We want the band gap of BN (P6_3/mmc) to come to 4.03 eV, within 0.01 eV, by changing the biaxial strain in the (0001) plane. Calculations with LDA in SIESTA 5.4.2 show when it does. Only the settings -2.4, -1.2, 0, +1.2 and +2.4 % are available for runs.

We start at 0 % and get 3.93 eV.
We are too low, and a single run says nothing about the direction. So we also run at -2.4 %, which gives 4.03 eV.
The result is within the tolerance, so no more runs are needed. The search took two runs.